To find the strain along [0001] under uniaxial stress at which Zn3Cd2Se2S3 (R3m) had a transverse strain of -0.49 %, within 0.09 %, a series of r2SCAN calculations was run in VASP 6.6.1. Only the settings -3, -1.5, +1.5 and +3 % were available for the runs.

The search began at -1.5 %, which gave 0.46 %. Because a crystal that is stretched in one direction usually shrinks across it, and the value obtained so far was too high, the appropriate next setting was +3 %. It gave -0.83 %. A straight line through the last two runs reached the target at about +1.8 %. The nearest available setting was +1.5 %, which gave -0.43 %. Since this fell within the tolerance, the search stopped after three runs.